**Identification of a crystal with a given band gap among crystals of space group Cm**

The aim was to identify, among 14 crystals of space group Cm, a crystal whose band gap equals 3.46 eV to within 0.10 eV. Calculations at the r2SCAN+rVV10 level were run with the unnamed code for one candidate at a time. The table below gives the mean nearest-neighbour distance of each candidate, as obtained in earlier calculations.

| candidate | mean nearest-neighbour distance (Å) |
|---|---|
| TiPdMoS6 | 2.38 |
| LaLuTa2S8 | 2.43 |
| Ta4Te5S3 | 2.59 |
| As2SeS2 | 2.39 |
| LaTa2AlS8 | 2.33 |
| HfGe5N4O6 | 1.90 |
| Bi3SbTe5Se | 2.99 |
| Ta2PdP3F3 | 2.20 |
| Ge2Sb2Te4Se | 2.77 |
| TaNbAl2O8 | 1.83 |
| Y2TiSiO7 | 1.80 |
| Ge7SnS8 | 2.43 |
| W2Te3Se | 2.63 |
| TaWS4 | 2.42 |

Since, for crystals of space group Cm, a larger mean nearest-neighbour distance has mostly been accompanied by a smaller band gap in earlier results, candidates are chosen with this in view.

W2Te3Se was calculated first, yielding a band gap of 0.95 eV. Since the last result was too low, a candidate with a smaller mean nearest-neighbour distance was taken. For HfGe5N4O6 (1.90 Å), 1.96 eV was obtained. A result below the target was obtained, so Y2TiSiO7 was selected, having a smaller mean nearest-neighbour distance of 1.80 Å. The calculation gave 4.86 eV. A linear estimate from the last two results placed the target at a mean nearest-neighbour distance of about 1.85 Å. The nearest candidate left was TaNbAl2O8 (1.83 Å), which gave 3.48 eV. This crystal meets the tolerance and is recorded as the result of the search, which required four runs.